Target: a formation energy of -1.477 eV/atom for CsTiCl3 (cubic perovskite), with a tolerance of 0.030 eV/atom. The setting to vary is the share of Cl replaced by I, and the calculations use PBEsol in GPAW. We can only run the calculations at 0, 33.3, 66.7 and 100 %.

The first run, at 100 %, gives -1.144 eV/atom. The value from the first run, made at the extreme setting, is too high. With only one direction left, we take 66.7 % next. The result is -1.326 eV/atom. The linear estimate from the last two runs puts the target near 39 %. We run at 33.3 %, the closest setting available, and get -1.475 eV/atom. The value lies within the tolerance of the target, so no further runs are needed.